I have 11 crystals of space group I-4 to choose from and want one with a band gap of 3.911 eV, within 0.100 eV. The band gap is calculated with r2SCAN in VASP, candidate by candidate. For each candidate, the volume per atom is known from earlier calculations and is given here.

\begin{tabular}{lr}
\hline
candidate & volume per atom (Å³) \\
\hline
SiSnSe4 & 29.5 \\
BaSrCaWO6 & 14.4 \\
BaWMoPbO8 & 15.9 \\
Al2CdS4 & 22.7 \\
Ga2CdS4 & 22.8 \\
BAsO4 & 11.5 \\
CoAg2SiTe4 & 29.2 \\
In2CdS4 & 26.2 \\
Cd4TeSeS2 & 28.5 \\
CuAg2AsSe4 & 24.3 \\
CsLiTeO4 & 20.4 \\
\hline
\end{tabular}

For crystals of space group I-4, earlier results suggest that the band gap is mostly smaller where the volume per atom is larger. I let this guide the search.

1. I start with SiSnSe4, whose band gap comes out as 1.986 eV.
2. The result lies below the target. Next I take Al2CdS4, with a smaller volume per atom of 22.7 Å³, and obtain 3.385 eV.
3. A straight line through the last two results puts the target at a volume per atom of about 20.1 Å³. Of the crystals left, CsLiTeO4 comes nearest, with 20.4 Å³, and it gives 3.687 eV.
4. That is too low, so I turn to a crystal with a smaller volume per atom: BaWMoPbO8, whose volume per atom is 15.9 Å³. It gives 3.851 eV.

This candidate is the one I wanted, found after four runs.